## Searching films that contain thallium for a chosen electron affinity

The aim was to find, among 11 films that contain thallium, one whose electron affinity is 3.11 eV to within 0.07 eV, calculating candidates one after another with PBEsol in VASP. Earlier calculations give the band gap of each candidate, listed below.

```
candidate	crystal structure	film	band gap (eV)
BaTlSiH(11-20)	P3m1	4.5 Å	0.216
TlBS3(010)	P2_1/c	5.9 Å	2.082
InTlSe2(101)	I4/mcm	5.2 Å	1.410
Tl3IBr2(11-20)	P-6m2	6.8 Å	2.110
ZnTl2GeSe4(100)	I-42m	11.9 Å	0.591
InTlS2(11-20)	R-3m	7.7 Å	0.958
Sc2Tl5Bi3Te10(11-20)	–	11 Å, Sc at the surface	0.489
ScTlSe2(11-20)	R-3m	5.8 Å	0.561
CsTlP2S6(100)	Imm2	10.6 Å	1.627
CsK3Tl2Br6(11-20)	–	7 Å, Tl at the surface	3.371
TlBiTeSe(11-20)	R3m	6.5 Å	0.249
```

Earlier results for films that contain thallium show that those with a larger band gap mostly have a smaller electron affinity, which guides the choice among these candidates.

The first candidate is BaTlSiH(11-20), whose electron affinity comes out as 3.34 eV. Since the result is too high, we chose Sc2Tl5Bi3Te10(11-20), whose band gap is larger at 0.489 eV, and obtained 4.12 eV. The outcome for Sc2Tl5Bi3Te10(11-20) runs against the rule of thumb, showing that the band gap does not account for everything. The search continued. Since the result is too high, we chose CsTlP2S6(100), whose band gap is larger at 1.627 eV, and obtained 4.11 eV. This is too high, so we turned to a crystal with a larger band gap: CsK3Tl2Br6(11-20), whose band gap is 3.371 eV, gives 2.32 eV. This is too low, so we turned to a crystal with a smaller band gap: Tl3IBr2(11-20), whose band gap is 2.110 eV, gives 3.13 eV. The target, 3.11 eV, is thus matched within the tolerance, and the search ends with this crystal after five runs.